**Searching among sheets that contain selenium for a target interlayer binding energy**

Among 12 sheets that contain selenium, we look for an interlayer binding energy of 0.48 J/m², within 0.01 J/m². The interlayer binding energy of each candidate is calculated in turn, with PET-OMat-S+D3(BJ) in UPET.

From earlier calculations we already know the layer spacing of every candidate. These values are collected in the following table.

| candidate | form | layer spacing (Å) |
|---|---|---|
| Bi2Se2S | parallel, Se over Se | 10.3911 |
| GeSeS | turned 180°, S over S | 5.9916 |
| Sc2CdSe4 | parallel, Se over Sc | 12.7847 |
| BiSbSe3 | turned 180°, Se over Sb | 9.6417 |
| WSeS | parallel, S over a hollow | 6.2911 |
| Al2TeSe | parallel, Se over Te | 8.9167 |
| Bi2Se3 | parallel, Se over Se | 10.5254 |
| BiSbTeSe2 | parallel, Se over Se | 10.6809 |
| PtSe2 | parallel, Se over Pt | 5.4312 |
| HfSe2 | parallel, Se over Se | 6.7342 |
| InSbTeSe2 | parallel, Te over In | 9.6587 |
| MoSe2 | turned 180°, Se over Mo | 6.3973 |

Earlier results for sheets that contain selenium suggest a trend: a larger layer spacing usually comes with a lower interlayer binding energy. The choice of candidates follows this trend.

For Sc2CdSe4, our first candidate, the calculation gives 0.33 J/m². Too low. We therefore choose Bi2Se2S, with a smaller layer spacing of 10.3911 Å, and obtain 0.18 J/m². With Bi2Se2S, the result moved away from the target although the layer spacing pointed the other way. We take this into account and go on. Since we are below the target, we move to a smaller layer spacing. The candidate is PtSe2 (5.4312 Å), and it gives 0.48 J/m². That is within the tolerance, so this crystal is the one we wanted.